The target is a volume per atom of 32.94 Å³, within 0.70 Å³. The candidates are 9 crystals that contain lanthanum. They are calculated one after the other with PBE in the unnamed plane-wave code.

The mean atomic mass is known for every candidate. It is given below:

| candidate | structure | mean atomic mass (u) |
|---|---|---|
| LaI | NiAs type | 132.91 |
| La2Hf2O7 | Fd-3m | 67.89 |
| LaMnFeIr2As12 | P-1 | 90.19 |
| LaSb2 | Cmce | 127.48 |
| La2Zr2O7 | Fd-3m | 52.02 |
| La2SbBrF2 | P4mm | 86.25 |
| LaY3O6 | Pm | 50.16 |
| LaOF | P4/nmm | 57.97 |
| LaTaP2Cl2 | R-3m | 75.45 |

Earlier work on crystals that contain lanthanum links mean atomic mass to volume per atom. A higher mean atomic mass mostly comes with a larger volume per atom. The choice of candidates follows this.

For the first candidate, LaOF, the volume per atom is 16.38 Å³. Too low. Next comes LaSb2, whose mean atomic mass is higher at 127.48 u. Its result is 31.05 Å³. Since the result is too low, the next choice is LaI, with a higher mean atomic mass of 132.91 u. The calculation gives 33.25 Å³. The result matches the target within the tolerance. The search ends with this crystal after three runs.